At which thickness of a film with (110) faces does the ionisation energy of AgGaS2 (I-42d) come to 6.680 eV, within 0.006 eV? We answer this with calculations using HSE06+D3(BJ)-ATM in the unnamed code. The crystal structures had been relaxed with PBE before these calculations. Only the settings 4.1, 6.1, 8.2 and 10.2 Å were available for the calculations.

At 8.2 Å, the first calculation gives 6.694 eV. This is too high, but a single point does not show the direction, so we make a second run at 4.1 Å. The result is 7.010 eV. The last change took us further from the target, so 10.2 Å, on the other side, comes next. It gives 6.679 eV. The result is within the tolerance, so the search is complete after three runs in total.

For reference, every run from this section is collected in the following table, in the order it was carried out.

```
thickness (Å),ionisation energy (eV)
8.2,6.694
4.1,7.010
10.2,6.679
```